# Screening of crystals of space group R-3 for a given band gap

The search covers 13 crystals of space group R-3. Band gap is calculated successively with LDA in SIESTA until a value within 0.2 eV of 2.1 eV is found.

The mean nearest-neighbour distance of each candidate is known from earlier calculations:

<table>
<tr><th>candidate</th><th>mean nearest-neighbour distance (Å)</th></tr>
<tr><td>CaMo6S8</td><td>2.4137</td></tr>
<tr><td>KSbO3</td><td>2.1212</td></tr>
<tr><td>MgHfO3</td><td>2.0152</td></tr>
<tr><td>IrRu3Se8</td><td>2.4548</td></tr>
<tr><td>YScO3</td><td>2.0843</td></tr>
<tr><td>MoSn2Se6</td><td>2.5835</td></tr>
<tr><td>RbAlC2O6</td><td>1.4982</td></tr>
<tr><td>CsAlC2O6</td><td>1.5146</td></tr>
<tr><td>MgSiSe3</td><td>2.4945</td></tr>
<tr><td>CaMgC2O6</td><td>1.4726</td></tr>
<tr><td>KAlC2O6</td><td>1.4835</td></tr>
<tr><td>HfSnO3</td><td>2.0817</td></tr>
<tr><td>Mo6SnS8</td><td>2.4108</td></tr>
</table>

The choice of the next candidate follows a trend seen in earlier results for crystals of space group R-3: a larger mean nearest-neighbour distance mostly comes with a smaller band gap.

The search starts with CaMgC2O6, which gives 4.9 eV. This is too high, so a crystal with a larger mean nearest-neighbour distance is next: MgHfO3, with 2.0152 Å. It gives 5.0 eV. The result for MgHfO3 moved away from the target, contrary to the rule of thumb. Mean nearest-neighbour distance is therefore not the only factor. Since the value is above the target, MoSn2Se6 is chosen for its larger mean nearest-neighbour distance (2.5835 Å). Result: 0.0 eV. Linear estimate from the last two results: mean nearest-neighbour distance ≈ 2.3448 Å. Nearest remaining candidate: Mo6SnS8 (2.4108 Å), result 0.0 eV. The value is too low. HfSnO3, whose mean nearest-neighbour distance is smaller at 2.0817 Å, is calculated next and gives 2.0 eV. This is the crystal being searched for, and the search ends.